Among 12 films that contain copper, one with an electron affinity of 3.579 eV, within 0.100 eV, is sought. The electron affinity is calculated for one candidate after another with HSEsol in VASP. Structures relaxed previously with PBEsol were used for these calculations. The table below lists the band gap of the candidates as known from earlier calculations.

\begin{tabular}{lrrr}
\hline
candidate & crystal structure & film & band gap (eV) \\
\hline
TlCuSe2(110) & I-42d & 8.3 Å & 0.74 \\
GaCuO2(11-20) & P6\_3/mmc & 5.9 Å & 2.22 \\
ScInCu2O4(010) & C2/m & 6.5 Å & 2.09 \\
GaCuSe2(110) & I-42d & 4.0 Å & 2.81 \\
LiCuBr2(100) & Pmn2\_1 & 4.0 Å & 4.13 \\
CuScO2(11-20) & – & 10 Å, Sc at the surface & 3.57 \\
LiCuS2(100) & Pnnm & 11.7 Å & 1.11 \\
AlGaCu2O4(001) & Pnnm & 4.4 Å & 2.26 \\
LuCuIN(11-20) & P3m1 & 3.7 Å & 2.79 \\
InCuSe2(110) & I-42d & 4.1 Å & 2.12 \\
Cu2O(111) & Pn-3m & 7.3 Å & 2.00 \\
YSc2Cu3O6(11-20) & – & 10 Å, Y at the surface & 2.89 \\
\hline
\end{tabular}

Among films that contain copper, a smaller electron affinity is mostly seen where the band gap is larger, according to earlier results. This guides the selection. An electron affinity of 2.207 eV is obtained for the first candidate, LuCuIN(11-20). The value lies below the target. The next candidate, Cu2O(111), has a smaller band gap (2.00 eV) and yields 3.839 eV. Linear estimation from the last two results gives a band gap of about 2.13 eV. The nearest remaining candidate, InCuSe2(110) (2.12 eV), is calculated and gives 3.811 eV. This is too high, so a crystal with a larger band gap is taken next: AlGaCu2O4(001), with 2.26 eV. It gives 3.316 eV. Too low a value is obtained, so the search moves to a smaller band gap. For GaCuO2(11-20), with 2.22 eV, the result is 3.632 eV. This crystal matches the target of 3.579 eV, and the search is stopped.